Which of 16 crystals of three elements has a formation energy of −1.959 eV/atom, within 0.080 eV/atom? Candidates are calculated one at a time with PBE using SIESTA 5.4.2.

The mean atomic mass is already known for each candidate. It is listed below.

```
candidate  structure  mean atomic mass (u)
InMo3Te3      P6_3/m                112.21
WMoO6           P4/n                 46.97
Ga5SbAs4          Cm                 77.01
Cr2CuO4     I4_1/amd                 33.08
NbInO3           R32                 51.14
ZnSiO3           R3c                 28.29
Fe2CoRh         Cmcm                 68.38
Hf4AlC3     P6_3/mmc                 97.12
YAlO3           Pnma                 32.78
Al3CoCu         P3m1                 40.69
ZrCrMo2         P2/m                 83.78
Hf3NbFe8        P3m1                 89.59
CuAu2Sn3        R-3c                135.60
MnIrSi          Pnma                 91.75
MgPtO2          R-3m                 62.85
La2Al3In        Pmm2                 78.93
```

Earlier results for crystals of three elements show a trend. Those with a higher mean atomic mass mostly have a higher formation energy. This trend guides the choice of candidates.

Candidate one is ZnSiO3. Its calculated formation energy is −2.056 eV/atom.

The value is too low. The next crystal, YAlO3, has a higher mean atomic mass of 32.78 u. The result is −3.382 eV/atom.

The result for YAlO3 moved away from the target, against the rule of thumb. So the mean atomic mass is not all that counts. The search goes on. Since the value is too low, the search turns to a higher mean atomic mass, choosing Ga5SbAs4 (77.01 u). It gives −0.311 eV/atom.

The linear estimate for the mean atomic mass is about 53.27 u. Of the remaining crystals, NbInO3 is closest, at 51.14 u. The value is −2.003 eV/atom.

The search is complete after four runs. This crystal meets the target.